Tuning the mean nearest-neighbour distance of GaBSbP (P3m1) through the biaxial strain in the (10-10) plane

Using UPET at the PET-MAD-S 1.6 level, I search for the biaxial strain in the (10-10) plane that brings the mean nearest-neighbour distance of GaBSbP (P3m1) to 2.1270 Å, with a tolerance of 0.0010 Å. For this question I was limited to -1.6, -0.8, 0, +0.8 and +1.6 %.

My first run, at 0 %, gives 2.1454 Å. At this point my result was too high. It is known that stretching a crystal usually moves its atoms apart, so the next setting I chose was -1.6 %, and it yielded 2.1274 Å. This is close enough to 2.1270 Å to meet the tolerance, and I stopped there.